This entry finds the thickness of a film with (11-20) faces at which the band gap of Cd2TeSe (P3m1) reaches 1.261 eV, within 0.030 eV. Calculations with PBEsol in the unnamed plane-wave code supply each value. Runs are possible at 6.7, 8.9, 11.1 and 13.3 Å only.

The initial setting is 6.7 Å, and the result is 1.720 eV.

The first result, from a setting at the end of the range, lies above the target. The remaining settings all lie on one side, and the search picks 11.1 Å from them. This run returns 1.266 eV. This result is close enough to 1.261 eV, and the search ends after two runs.